Here we look for a crystal with an electron affinity of 3.670 eV, within 0.040 eV, among 11 films that contain tellurium. One candidate at a time is calculated with PBE using CP2K 2026.2. One detail to keep in mind is that the crystal structures were relaxed with LDA before these calculations were made. Here is the band gap of every candidate, taken from earlier calculations:

```
candidate        crystal structure    film  band gap (eV)
MgSnTeS(11-20)                 R3m  18.3 Å            0.5
Zr2TeSO2(100)                 P2_1  17.4 Å            1.1
Ga2GeTe(11-20)                 R3m   8.3 Å            0.6
ScIn3Te4(100)                I-42m   8.3 Å            0.6
Pb2TeSe(11-20)                R-3m   8.8 Å            0.8
Cd3Te2Se(11-20)               P3m1   8.9 Å            1.6
ZnCdTeSe(11-20)                R3m  10.5 Å            1.3
CdSnTe2(11-20)                R-3m   4.3 Å            0.8
Cd5Te4S(11-20)                 R3m   4.5 Å            2.3
Sb4Te3Se3(010)                  Cm   4.1 Å            1.2
CdHgTeS(11-20)                P3m1   4.3 Å            1.9
```

Since earlier results for films that contain tellurium show that a larger band gap mostly comes with a smaller electron affinity, the band gap gives us a hint about where to look. As a first try, Pb2TeSe(11-20) gives 3.724 eV. Because the result is too high, we choose Zr2TeSO2(100), whose band gap of 1.1 eV is larger. Its result is 4.172 eV. Here Zr2TeSO2(100) breaks the rule of thumb, since its result lies further from the target. This shows that band gap is not everything, so we keep searching. Because the result is too high, we choose CdHgTeS(11-20), whose band gap of 1.9 eV is larger. Its result is 3.493 eV. Using a straight line through the two latest results, the estimate is a band gap of about 1.7 eV. Of the candidates left, Cd3Te2Se(11-20) (1.6 eV) is closest, and its result is 3.697 eV. This is the crystal we were looking for, so the search is finished.